Here we search for the pressure at which the maximum zone-centre phonon frequency without LO shift of NaScO2 (I4_1/amd) equals 489 cm⁻¹ to within 1 cm⁻¹, using PBEsol in VASP 6.6.1. We can only run the calculation at 0, 1.5, 3, 4.5 and 6 GPa.

The starting point is 3 GPa, with a result of 496 cm⁻¹.

The value is too high. With a single run we cannot yet tell the direction, so the next run is at 0 GPa, which gives 481 cm⁻¹.

From a straight line through the two latest points, the target should lie near 1.6 GPa. At 1.5 GPa, the nearest available setting, we get 489 cm⁻¹.

This is close enough to the target of 489 cm⁻¹, and the search ends after three runs.